We want the volume per atom of ZrHf2TiN4 (Cm) to be 10.670 Å³, within 0.040 Å³, and vary the biaxial strain in the (010) plane to get there. The calculations use PBEsol in VASP. The available settings are -3, -1.5, 0, +1.5 and +3 %. Runs at other values are not possible.

Starting at 0 %, the value comes out as 11.002 Å³. Current value: too high. Because stretching a crystal usually gives it more volume, the search moves toward -1.5 %. Result: 10.789 Å³.

A linear estimate through the two latest runs points to about -2.3 %. Taking the nearest setting, -3 %, we obtain 10.585 Å³. No available setting meets the tolerance. The target 10.670 Å³ falls between the results of the neighbouring settings -3 % and -1.5 %. Of these, -3 % comes closest, at 10.585 Å³. Drawing a straight line between the two results, the target would be reached at about -2.4 %.

The runs made so far are gathered in the following table, in order.

```
strain (%)  volume per atom (Å³)
0                         11.002
-1.5                      10.789
-3                        10.585
```